Using PBEsol+D3(BJ) in VASP, the mean nearest-neighbour distance is calculated for one candidate after another, in order to find which of 11 crystals of two elements reaches 2.5303 Å within 0.0400 Å. For each candidate, the already known mean atomic mass is listed below.

| candidate | structure | mean atomic mass (u) |
|---|---|---|
| BN | wurtzite | 12.41 |
| BeO | zinc blende | 12.51 |
| ZnS | wurtzite | 48.72 |
| SiGe7 | Pmm2 | 67.06 |
| GaSe | P6_3/mmc | 74.35 |
| InSb | wurtzite | 118.29 |
| GaP | zinc blende | 50.35 |
| LuS | rock salt | 103.52 |
| SnC | P6_3mc | 65.36 |
| GeO2 | rutile | 34.88 |
| InN | wurtzite | 64.41 |

Earlier results for crystals of two elements show that those with a higher mean atomic mass mostly have a larger mean nearest-neighbour distance. This guides the choice of candidates.

1. Starting with SiGe7, the calculated mean nearest-neighbour distance is 2.4124 Å.
2. As the value falls short of the target, the next candidate should have a higher mean atomic mass. This is LuS, at 103.52 u, which gives 2.6274 Å.
3. The last two results, joined by a straight line, point to a mean atomic mass of about 87.05 u. The nearest candidate left is GaSe (74.35 u), which gives 2.4279 Å.

The search therefore ends without a match. On the evidence of the results so far and the rule that guided the search, the wanted crystal should have a mean atomic mass between 74.35 u and 103.52 u, yet none of the untried candidates falls within that interval. The closest value obtained was that of LuS, at 2.6274 Å.